Calculations with PBE in VASP are used to find the pressure at which BaSrRu2O6 (Fm-3m) attains a volume per atom of 12.27 Å³, to within 0.03 Å³. Runs can be carried out at 0, 2, 4 and 8 GPa, and at no other setting.

A first calculation at 2 GPa yields 12.67 Å³. The value obtained so far is too high. Since pressure lowers the volume per atom, the next run uses 8 GPa, which gives 12.27 Å³. This is within the tolerance, and the search ends after two runs.